**Picking one of the crystals that contain vanadium by its elastic constant C33**

Our question: which of 17 crystals that contain vanadium has an elastic constant C33 of 150.8 GPa, within 20.0 GPa? We calculate the elastic constant C33 for one candidate at a time, with r2SCAN in the unnamed code.

The table below lists the formation energy for each candidate. These values come from earlier calculations.

```
candidate            formation energy (eV/atom)
VAg3 (P4/mmm)                             0.153
Ta2VN3 (P-6)                             −1.244
HfVB2 (P4/mmm)                           −0.340
Nb2V2Si4As3P (I4mm)                      −0.550
VB2 (P6/mmm)                             −0.775
V2AlFe3 (P4/mmm)                         −0.135
HfNb2VN4 (P-6m2)                         −1.357
TaVW2 (P4/mmm)                           −0.033
NbVCS (R3m)                              −0.862
HfNbV2N4 (P-6m2)                         −1.297
Nb2VCN2 (P-6m2)                          −0.922
Ta3VN4 (P-6m2)                           −1.299
Ti2V2Si4As3P (I4mm)                      −0.561
TaVC (P3m1)                              −0.614
HfVMoC2 (R3m)                            −0.551
VWC (I-4m2)                              −0.219
TaVMoP3 (P3m1)                           −0.851
```

We can use a trend seen in crystals that contain vanadium. Those with a higher formation energy mostly have a lower elastic constant C33.

1. We start with NbVCS. The result is 324.6 GPa.
2. Since the value exceeds the target, the next candidate should have a higher formation energy. This is Nb2V2Si4As3P, at −0.550 eV/atom, which yields 350.4 GPa.
3. Against expectation, Nb2V2Si4As3P moved us away from the target. The formation energy does not settle everything. We continue the search. Since the value exceeds the target, the next candidate should have a higher formation energy. This is TaVW2, at −0.033 eV/atom, which yields 377.6 GPa.
4. This is a setback. TaVW2 took us away from the target, against the rule of thumb. The formation energy alone does not decide the result. We go on. Since the value exceeds the target, the next candidate should have a higher formation energy. This is VAg3, at 0.153 eV/atom, which yields 146.6 GPa.

We have found the crystal we were looking for. The search is over.